Here the question is which of 8 films with (111) faces reaches a maximum atomic spin moment of 3.000 μB, within 0.050 μB. The candidates are calculated with AM05 in SIESTA 5.4.2, one at a time. Before these calculations, the structures had been relaxed with another method, PBEsol.

The following table shows the density of states near the Fermi level of the candidates, as found in earlier calculations.

| candidate | crystal structure | film | DOS within 0.2 eV of the Fermi level (states/eV per atom) |
|---|---|---|---|
| Co(111) | – | 8 Å, Co at the surface | 0.8 |
| Fe2Ni3Pt3(111) | – | 8 Å, Pt at the surface | 0.8 |
| Fe2Co3Ni3(111) | – | 8 Å, Co at the surface | 1.0 |
| FeCo(111) | – | 8 Å, Fe at the surface | 1.3 |
| CoAu(111) | – | 8 Å, Au at the surface | 0.4 |
| Fe(111) | bcc | 5.6 Å | 1.5 |
| CoPd(111) | – | 8 Å, Pd at the surface | 0.9 |
| FeNi3(111) | – | 8 Å, Ni at the surface | 0.8 |

In earlier results for films with (111) faces, the density of states near the Fermi level and the maximum atomic spin moment have mostly risen together, so that a higher density of states near the Fermi level usually means a larger maximum atomic spin moment. We follow this pattern when choosing the next candidate.

The search starts with FeCo(111), which gives 2.397 μB.

That is too low, so the next candidate should have a higher density of states near the Fermi level: Fe(111), at 1.5 states/eV per atom. It gives 2.977 μB.

Since the result lies within the tolerance of the target, this is the crystal we were searching for.